**Biaxial strain in the (001) plane needed for a given mean nearest-neighbour distance in TiSnPb2O6 (Pmm2)**

The question here is at which biaxial strain in the (001) plane the mean nearest-neighbour distance of TiSnPb2O6 (Pmm2) reaches 2.078 Å, within 0.001 Å. It is answered with SevenNet-l3i5 calculations in SevenNet. For this question the available runs cover -0.75, 0, +0.75 and +1.5 % only.

The first run, at 0 %, gives 2.071 Å.
So far the result is too low. It is known that stretching a crystal usually moves its atoms apart, so +1.5 % is the natural next step, and it gives 2.079 Å.
This result lies within the tolerance, and the search ends.